Goal: a formation energy of -1.1331 eV/atom (tolerance 0.0600 eV/atom) among 9 crystals that contain boron. Method: LDA in CP2K, one candidate per run.

The table below gives the volume per atom of each candidate, taken from earlier calculations.

```
candidate          volume per atom (Å³)
GaAg2BSe2S2 (C2)                 19.302
AlB2N3 (P6_3/mcm)                10.645
BSbN2 (R3m)                      10.541
ScIn2BN4 (Cm)                    12.233
BN (wurtzite)                     5.768
AlGaB2N4 (P-42m)                  8.034
AlBSbAs (Pm)                     20.052
GaB3As2N2 (Imm2)                 14.972
GaAg2BSeS3 (P1)                  18.453
```

I guide the choice by a trend seen in earlier results for crystals that contain boron: those with a larger volume per atom mostly have a higher formation energy. Starting candidate: BN, result -1.6243 eV/atom. The result is below the target. Next came BSbN2, with a larger volume per atom of 10.541 Å³, which gave 0.1207 eV/atom. Linear estimate: volume per atom of about 7.112 Å³. Nearest remaining candidate: AlGaB2N4, 8.034 Å³. Result: -1.1349 eV/atom. This is the crystal the search was meant to find, and no further candidates need checking.